### Finding the biaxial strain in the (111) plane that gives SiSn (zinc blende) a chosen mean nearest-neighbour distance

For SiSn (zinc blende), which biaxial strain in the (111) plane gives a mean nearest-neighbour distance of 2.585 Å, within 0.001 Å? We answer this with calculations in Quantum ESPRESSO, using PBEsol. Calculations can be run only at the following settings: -0.75, 0, +0.75 and +1.5 %.

Starting at +1.5 %, we obtain 2.601 Å. The value so far is too high. Since stretching a crystal usually moves its atoms apart, the next setting to try is 0 %, which gives 2.597 Å. Moving in the same direction, since the last step did not go far enough, we try -0.75 % and obtain 2.585 Å. The result falls within the tolerance, so no further runs are needed. In all, three runs were made.